Finding the share of Zn replaced by Hg that gives ZnS (zinc blende) the wanted heat capacity at 300 K

I want to find the share of Zn replaced by Hg at which ZnS (zinc blende) has a heat capacity at 300 K of 22.57 J/(K·mol of atoms), to within 0.05 J/(K·mol of atoms). The runs use PBEsol in Quantum ESPRESSO 7.5. The calculations can be set up at 0, 25, 50, 75 and 100 %, and at no other settings.

The run at 25 % comes out at 22.85 J/(K·mol of atoms).

The value is too high, but one point does not show the direction. I try 75 % next, which gives 23.30 J/(K·mol of atoms).

The value moved away from the target, so I try 0 % in the opposite direction and get 22.56 J/(K·mol of atoms).

With this result inside the tolerance, the search is complete after three runs.